At which biaxial strain in the (0001) plane does the density of SiSn (P6_3mc) reach 4.61 g/cm³, within 0.01 g/cm³? We answer this with calculations using HSE06 in the unnamed code. Runs are available at -1.5, -1, -0.5 and 0 % and at no other settings.

The first run, at 0 %, gives 4.50 g/cm³. It helps to recall that stretching a crystal usually lowers its density. With the value too low, this points us toward −1 %, which gives 4.57 g/cm³. From a linear estimate through the last two runs we get about −1.57 %, so we run at the nearest available setting, −1.5 %. It gives 4.61 g/cm³. This result is close enough to the target, so the search stops after three runs.